Selecting one of the crystals of space group P-3m1 by its maximum zone-centre phonon frequency without LO shift

Which of 10 crystals of space group P-3m1 reaches a maximum zone-centre phonon frequency without LO shift of 243 cm⁻¹, within 3 cm⁻¹? To answer this, I computed the maximum zone-centre phonon frequency without LO shift of one candidate at a time with EAM in LAMMPS.

For all candidates the mean atomic mass is available beforehand. I list it in the following table.

| candidate | mean atomic mass (u) |
|---|---|
| Fe3Co2Pt | 80 |
| CoCuPd | 76 |
| Fe3Co2Pd | 65 |
| WMo2 | 125 |
| W2Mo | 155 |
| Fe3Co2Ni | 57 |
| Al2Cu | 39 |
| Ta2W | 182 |
| TaAl | 104 |
| CoCu | 61 |

I chose candidates using a trend seen in earlier results for crystals of space group P-3m1: those with a higher mean atomic mass mostly have a lower maximum zone-centre phonon frequency without LO shift.

My first calculation was for CoCuPd, giving 274 cm⁻¹. That is too high. Moving to a higher mean atomic mass, I calculated WMo2, whose mean atomic mass is 125 u, and found 254 cm⁻¹. A linear estimate from the last two results places the target near a mean atomic mass of 152 u. The nearest remaining candidate is W2Mo, with 155 u, which gave 244 cm⁻¹. The crystal thus meets the criterion, and the search was complete after three runs.